### Identifying a crystal with the required ionisation energy from among films with (11-20) faces

The task is to find which of 11 films with (11-20) faces has an ionisation energy of 5.58 eV, to within 0.07 eV. The ionisation energy is calculated for one candidate at a time with r2SCAN in GPAW. Structural relaxation was carried out separately, with PBEsol, prior to these calculations. The table below lists the band gap of every candidate, as obtained in earlier calculations.

```
candidate         crystal structure                    film  band gap (eV)
Ga2InAs2P(11-20)               P3m1                   8.1 Å           1.41
Y2H2C(11-20)                  P-3m1                   3.6 Å           1.10
AlGa2As3(11-20)                   –  8 Å, As at the surface           1.36
GaAlAs2(11-20)                  R3m                  16.0 Å           1.24
Si2GeC(11-20)                  P3m1                   6.8 Å           0.25
Ga3SbAs2(11-20)                P3m1                   8.2 Å           1.09
CdSnTeSe(11-20)                 R3m                   6.4 Å           1.62
Al2GaAs2P(11-20)               P3m1                   7.9 Å           1.44
HfSiC2(11-20)                  P3m1                   8.3 Å           1.24
AlGaAsN(11-20)                 P3m1                   3.6 Å           2.64
GaInP2(11-20)                  P3m1                   4.0 Å           2.16
```

Earlier results for films with (11-20) faces show that those with a larger band gap mostly have a higher ionisation energy. This guides the choice of candidates.

Starting with AlGa2As3(11-20), the ionisation energy comes out at 5.41 eV. Next comes Al2GaAs2P(11-20), chosen for its larger band gap of 1.44 eV because the last result was too low, and it yields 5.63 eV. That identifies the crystal sought. The search is complete after two runs.